**Which of the hafnium-doped crystals has the wanted substitution energy**

Among 11 hafnium-doped crystals, one with a substitution energy of 0.9 eV is sought, within 0.1 eV. The substitution energy comes from LDA runs in VASP 6.6.1, one candidate after the other. From earlier calculations, the distance to the site's neighbours is known for every candidate:

\begin{tabular}{lrrr}
\hline
candidate & crystal structure & defect & mean distance to neighbours (Å) \\
\hline
ScNbCo2Sb2 & R3m & Hf-doped, cell of 24 atoms & 2.795 \\
YScN2 & P3m1 & Hf-doped, cell of 36 atoms & 2.225 \\
NbAl3 & I4/mmm & Hf-doped, cell of 36 atoms & 2.819 \\
SrTiO3 & cubic perovskite & Hf-doped, cell of 40 atoms & 2.004 \\
Y2Ni2SiTe & R3m & Hf-doped, cell of 24 atoms & 2.797 \\
YTaC2 & R-3m & Hf-doped, cell of 28 atoms & 2.280 \\
YSc2N3 & P-3m1 & Hf-doped, cell of 24 atoms & 2.217 \\
Mg2TiGeO6 & R3 & Hf-doped, cell of 40 atoms & 2.056 \\
BaZrO3 & cubic perovskite & Hf-doped, cell of 35 atoms & 2.063 \\
TiTaCo6 & P4/mmm & Hf-doped, cell of 32 atoms & 2.540 \\
ZrTi3Si4 & Pm & Hf-doped, cell of 32 atoms & 2.671 \\
\hline
\end{tabular}

For hafnium-doped crystals, earlier results link a larger distance to the site's neighbours to a higher substitution energy in most cases, which helps pick the next candidate.

Starting with Hf-doped YTaC2 gives −0.1 eV. Too low. Next comes Hf-doped ScNbCo2Sb2, with a larger distance to the site's neighbours of 2.795 Å. Result: 0.9 eV. A match. Search finished after two runs.